Calculations with r2SCAN+D3(BJ)-ATM in the unnamed code are used to determine the strain along [010] under uniaxial stress at which the band gap of MgZnO2 (C2/m) equals 2.80 eV, within a tolerance of 0.01 eV. Each run must use one of the following settings: 0, +1, +2 and +3 %.

The run at +2 % serves as a starting point and gives 2.68 eV. The value is below the target, and one run alone does not indicate the direction of change. A second run at 0 % gives 2.79 eV. Since this is within the tolerance, the search is complete.